We want to find, among 12 crystals that contain beryllium, one with a density of 3.467 g/cm³ (within 0.200 g/cm³). Each candidate is calculated in turn using PBE in the unnamed code. The table below lists the mean atomic mass of each candidate, which is known in advance.

| candidate | structure | mean atomic mass (u) |
|---|---|---|
| Zn2BeO3 | P6/mmm | 31 |
| HfBeC2N | P4/mmm | 45 |
| MgBeS3 | P3m1 | 26 |
| Zn2BeSe3 | P3m1 | 63 |
| Zn4BeO | P-6m2 | 48 |
| Be2Sb | Immm | 47 |
| Be7Te | P-6m2 | 24 |
| Cs2BeSe2 | P6/mmm | 87 |
| Be4Br3F2 | P6/mmm | 35 |
| Zn2BeS2O | P6/mmm | 37 |
| BeAl2 | P6_222 | 21 |
| BeTl2 | cubic Laves | 139 |

To choose the next candidate, it helps that for crystals that contain beryllium a higher mean atomic mass has mostly gone with a higher density in earlier results. I started with Zn2BeSe3, whose density comes out as 4.857 g/cm³. Too high, so the next choice is Zn2BeS2O, whose mean atomic mass is lower at 37 u. The result is 4.531 g/cm³. Since the result is too high, I moved to a crystal with a lower mean atomic mass, namely BeAl2 (21 u), which gives 1.415 g/cm³. A linear estimate based on the last two results points to a mean atomic mass of around 32 u. I took Zn2BeO3, whose mean atomic mass of 31 u is closest, and got 3.462 g/cm³. So Zn2BeO3 is the answer, with 3.462 g/cm³. In total this needed four runs.